CoGe (P2_13): density against biaxial strain in the (111) plane

Task: find the biaxial strain in the (111) plane at which CoGe (P2_13) has a density of 9.01 g/cm³, within 0.01 g/cm³. The runs use r2SCAN in VASP. The available settings are -0.75, 0, +0.75 and +1.5 %, and no others.

The calculation at 0 % comes first. It gives 9.10 g/cm³. The result is too high. Recall that stretching a crystal usually lowers its density. We therefore try +1.5 % and get 8.93 g/cm³.

A linear estimate from the last two runs gives about +0.79 %. The closest setting we can use is +0.75 %. The result is 9.01 g/cm³. The value lies within the tolerance, so we stop.